I search for the biaxial strain in the (100) plane that brings the density of TaNbS2O2 (Cm) to 6.31 g/cm³ ± 0.01 g/cm³, calculating with PBE+D3(BJ) in VASP 6.6.1. I can run calculations only at the following settings: 0, +0.8, +1.6 and +2.4 %.

At 0 %, the result is 6.46 g/cm³. The value so far is too high. Since stretching a crystal usually lowers its density, I moved to +0.8 %, which gives 6.38 g/cm³. Drawing a straight line through the last two results puts the target near +1.50 %. At +1.6 %, the nearest setting, I obtain 6.31 g/cm³. This result lies within the tolerance of the target, and I stop after three runs.